## On the strain along [111] under uniaxial stress required for a given mean nearest-neighbour distance of InP (zinc blende)

This section seeks the strain along [111] under uniaxial stress that brings the mean nearest-neighbour distance of InP (zinc blende) to 2.528 Å within 0.001 Å, using a series of SCAN calculations in VASP 6.6.1. The set of settings at which calculations were possible is limited to -1.5, -1, -0.5 and 0 %.

At 0 %, the initial run yields 2.549 Å. At this stage the result is too high. It is known that stretching a crystal usually moves its atoms apart, and the search therefore moves to -1 %. This setting gives 2.535 Å. Drawing a straight line through the two most recent results suggests about -1.50 %. The run is therefore made at -1.5 %, the nearest available setting, and yields 2.528 Å. The target is thus reached within the tolerance, and the search ends here.